# Finding the biaxial strain in the (010) plane that gives MgCdF4 (Cmmm) a wanted strain normal to the plane

We want the strain normal to the plane of MgCdF4 (Cmmm) to come to 1.35 %, within 0.10 %, by changing the biaxial strain in the (010) plane. Calculations with PBEsol in GPAW show when it does. The choice is limited to -3, -1.5, +1.5 and +3 %, the only settings at which runs can be made.

We start at -1.5 % and get 0.64 %.

The value is too low. Since a crystal that is stretched in a plane usually gets thinner across it, the next setting to try is -3 %, which gives 1.32 %.

This meets the target within the tolerance, and the search ends.